Among 14 crystals that contain zinc, which has a mean nearest-neighbour distance of 2.37 Å, within 0.03 Å? We calculate the mean nearest-neighbour distance for one candidate after another with PET-OMAD-S in UPET 0.3.1. Known values of the mean atomic mass for the candidates are as follows.

```json
[
  {"candidate": "Zn6Te3SeS2", "structure": "P-4m2", "mean atomic mass (u)": 76.51},
  {"candidate": "MgZnSi2Sb2As2", "structure": "C2", "mean atomic mass (u)": 67.40},
  {"candidate": "ZnHgSn2O6", "structure": "R3", "mean atomic mass (u)": 59.94},
  {"candidate": "Zn6CdHgS8", "structure": "P3m1", "mean atomic mass (u)": 60.11},
  {"candidate": "Sc3ZnC", "structure": "Pm-3m", "mean atomic mass (u)": 42.45},
  {"candidate": "Zn6Te4SeS", "structure": "P-4m2", "mean atomic mass (u)": 84.48},
  {"candidate": "ZnCd3Te4", "structure": "P3m1", "mean atomic mass (u)": 114.13},
  {"candidate": "Zn3Cd3SnSe7", "structure": "R3m", "mean atomic mass (u)": 86.06},
  {"candidate": "ZnSiN2", "structure": "Pna2_1", "mean atomic mass (u)": 30.37},
  {"candidate": "LiZn2Rh", "structure": "Heusler", "mean atomic mass (u)": 60.15},
  {"candidate": "Sr3Zn6Sb2As4", "structure": "C2/m", "mean atomic mass (u)": 79.89},
  {"candidate": "ZnHg", "structure": "WC type", "mean atomic mass (u)": 132.99},
  {"candidate": "ZnInPTe", "structure": "R3m", "mean atomic mass (u)": 84.69},
  {"candidate": "Zn4SbBr2N", "structure": "I-4m2", "mean atomic mass (u)": 69.64}
]
```

Among crystals that contain zinc, a higher mean atomic mass mostly goes with a larger mean nearest-neighbour distance, according to earlier results. The search uses this rule. A first calculation, for Zn3Cd3SnSe7, yields a mean nearest-neighbour distance of 2.53 Å. The result exceeds the target. We therefore choose Zn4SbBr2N, whose mean atomic mass is lower (69.64 u), and obtain 2.36 Å. The condition is satisfied, and the search is complete after two runs.